Finding the share of Si replaced by Ge that gives ZrSi2 (Cmcm) its target mean nearest-neighbour distance

The question for ZrSi2 (Cmcm) is at which share of Si replaced by Ge its mean nearest-neighbour distance reaches 2.574 Å, within 0.002 Å. We are answering it with r2SCAN+SOC calculations in the unnamed plane-wave code. Only 0, 12.5, 62.5, 87.5 and 100 % are open to us as settings for the runs.

The first run, at 62.5 %, gives 2.634 Å. Since the value is too high and one run can't show the direction, we checked 87.5 % as well, which gives 2.667 Å. Following a straight line through the last two runs, the target should be near 17 %. At 12.5 %, the nearest setting available, we get 2.581 Å. We are heading the right way and need to go further, so the next run is at 0 %. It comes out at 2.570 Å. We have run out of settings to try. 0 % and 12.5 % sit next to each other and their results straddle 2.574 Å, but neither is close enough. The better of the two is 0 %, giving 2.570 Å. A linear estimate places the target near 5 %.